## Finding the pressure that gives WSi2 (Fddd) the wanted shortest interatomic distance

We want the pressure at which WSi2 (Fddd) has a shortest interatomic distance of 2.572 Å, within 0.001 Å. The calculations for this are done with PBEsol in the unnamed plane-wave code. The available settings are -2, -1, 0, 0.3, 0.7, 1.5, 5, 7.5 and 10 GPa, and runs can only be done at these values.

For a start, we try 0 GPa, which gives 2.577 Å. The current result is too high. We can use what we know, namely that pressure usually brings the atoms closer together, to pick 5 GPa as the next setting. It gives 2.559 Å. If we draw a straight line through the last two results, it hits the target at about 1.39 GPa. We run the nearest available setting, 1.5 GPa, and get 2.572 Å. Good, that lies within the tolerance of the target value. The search ends here.